## On the biaxial strain in the (001) plane required for a prescribed strain normal to the plane of ZnBeTe2 (P-4m2)

Calculations with WC in GPAW 26.7.0 are used to find the biaxial strain in the (001) plane at which the strain normal to the plane of ZnBeTe2 (P-4m2) is −0.62 %, within 0.10 %. Within the present scheme, calculations are possible exclusively at -1.5, -0.75, +0.75 and +1.5 %.

A first calculation at −0.75 % gives 0.79 %. The current value is too high. It is known that a crystal that is stretched in a plane usually gets thinner across it. The search therefore moves to +1.5 %, which yields −1.44 %. Linear estimation from the last two results places the target near +0.67 %. The closest setting available is +0.75 %, where the value is −0.69 %. With this result inside the tolerance, the search ends.